Choosing the biaxial strain in its plane at which ZrSnSe4 (single layer) attains a required work function

For ZrSnSe4 (single layer), which biaxial strain in its plane gives a work function of 5.922 eV, within 0.010 eV? We answer this with calculations in VASP, using PBEsol. A run may be requested at -1, 0, +1 and +2 %, but not at any other setting.

The first run, at 0 %, gives 5.887 eV. The value is too low. A single run cannot tell us in which direction to move, so we try +1 % next, which gives 5.944 eV. The search ends without a setting that fits. Between 0 % and +1 %, which sit next to each other among the available settings, the results bracket 5.922 eV but both miss the tolerance. The nearer one is +1 %, giving 5.944 eV, and a straight-line estimate places the target at about +0.6 %.